Using LAMMPS 22 Jul 2025 with rigid-ion Morse, we search for the biaxial strain in the (001) plane at which the density of SiGe2SnO8 (Pm) equals 5.944 g/cm³, allowing 0.007 g/cm³. Runs can be performed at -1, -0.5, 0, +0.5 and +1 %, but not at any intermediate setting.

The first calculation, at -0.5 %, yields 6.009 g/cm³.

The result so far is too high. Since stretching a crystal usually lowers its density, we move to 0 %, which gives 5.975 g/cm³.

A straight line through the last two runs reaches the target at about +0.46 %. The nearest available setting, +0.5 %, gives 5.943 g/cm³.

This matches the target of 5.944 g/cm³ within the tolerance, so the search ends.

Below is a summary of every run so far, listed in the order they were done.

```
strain (%)  density (g/cm³)
-0.5                  6.009
0                     5.975
0.5                   5.943
```